Which of 13 point defects in crystals that contain sulfur has a change in volume per atom of 2.573 %, within 0.200 %? We calculate the change in volume per atom for one candidate at a time, with PBE+D3(BJ) in GPAW 26.7.0. The table shows the distance to the site's neighbours for each candidate. These values come from earlier calculations.

| candidate | crystal structure | defect | mean distance to neighbours (Å) |
|---|---|---|---|
| WS2 | P6_3/mmc | 6.25% Br, +2.4% biaxial strain in the (0001) plane | 2.65 |
| MoSnS4 | P-6m2 | Se-doped, cell of 24 atoms | 2.57 |
| W4SeS7 | Cm | 14.3% P | 2.43 |
| ZrSnS4 | P3m1 | Al-doped, cell of 24 atoms | 2.45 |
| Ga3InSe3S | P3m1 | Sb-doped, cell of 32 atoms | 2.58 |
| Al4TeSe2S | P3m1 | As-doped, cell of 32 atoms | 2.42 |
| TiMoS4 | P-6m2 | P-doped, cell of 24 atoms | 2.43 |
| MoS2 | P6_3/mmc | 6.25% I | 2.79 |
| GaIn3Se3S | P3m1 | Te-doped, cell of 32 atoms | 2.80 |
| Ga2In2SeS3 | P3m1 | Hg-doped, +1.5% biaxial strain in the (0001) plane, cell of 32 atoms | 2.71 |
| Cd8Te3Se4S | P3m1 | 12.5% Au | 2.63 |
| In2SeS | P6_3mc | Cd-doped, cell of 32 atoms | 2.66 |
| TiS2 | CdI2 type | Bi-doped, cell of 27 atoms | 2.66 |

Earlier results for point defects in crystals that contain sulfur show a pattern. Those with a larger distance to the site's neighbours mostly have a larger change in volume per atom. We use this to choose the next candidate.

We start with Hg-doped Ga2In2SeS3. The result is -0.935 %. The result is too low. A crystal with a larger distance to the site's neighbours should help. We choose Te-doped GaIn3Se3S, at 2.80 Å, and get 2.446 %. It is within the tolerance, so the search ends with this crystal.